It is to be determined at which biaxial strain in the (001) plane the density of TaNb6 (I4/mmm) reaches 9.67 g/cm³, within 0.01 g/cm³. This is answered by calculations with r2SCAN in VASP. The available settings are limited to 0, +0.8, +1.6 and +2.4 %, and no runs are possible at other values.

A first calculation at 0 % yields 9.73 g/cm³. The next setting is +1.6 %, since the value so far is too high and stretching a crystal usually lowers its density. The run with +1.6 % returns 9.60 g/cm³. The last two runs are joined by a straight line, which meets the target at roughly +0.74 %. A run at +0.8 %, the nearest available setting, yields 9.67 g/cm³. With this result inside the tolerance, the search is complete after three runs.

The runs are summarized in the following table in chronological order.

| strain (%) | density (g/cm³) |
|---|---|
| 0 | 9.73 |
| 1.6 | 9.60 |
| 0.8 | 9.67 |